We look for a crystal with a minimum optical phonon frequency of 109 cm⁻¹, allowing 3 cm⁻¹, among 9 crystals of space group P3m1. One candidate at a time is calculated with PET-OMat-S in UPET.

The following table collects the bulk modulus of the candidates from earlier calculations.

| candidate | bulk modulus (GPa) |
|---|---|
| Mg2Hg2SeS3 | 49.6 |
| NbMoCN | 304.1 |
| AlCuPt | 143.7 |
| Ta2WMoP4 | 207.4 |
| CoNiPd2 | 173.6 |
| NiCuRu | 198.0 |
| CdSnPbS3 | 57.3 |
| AlGa2B3N6 | 235.4 |
| TiGeSnC | 82.0 |

To choose among the candidates, we use what earlier results for crystals of space group P3m1 show: a higher bulk modulus mostly comes with a higher minimum optical phonon frequency.

First calculated is AlCuPt, and the result is 87 cm⁻¹. The value is too low. A higher bulk modulus should help, so NiCuRu (198.0 GPa) is next. Its result is 108 cm⁻¹. That is within the tolerance of the target, and this crystal is the one we wanted.